Biaxial strain in the (0001) plane required for a target density in ScInO3 (P6_3/mmc)

For ScInO3 (P6_3/mmc), runs with MACE-MPA-0 in MACE were used to locate the biaxial strain in the (0001) plane that gives a density of 5.20 g/cm³ ± 0.01 g/cm³. Calculations are available only at the following settings: -1, -0.5, 0, +0.5 and +1 %.

A first calculation at 0 % gives 5.23 g/cm³. As stretching a crystal usually lowers its density, and the value obtained so far was too high, the search continued with +0.5 %. The result was 5.20 g/cm³. With this result the target of 5.20 g/cm³ is met within the tolerance, and the search ends.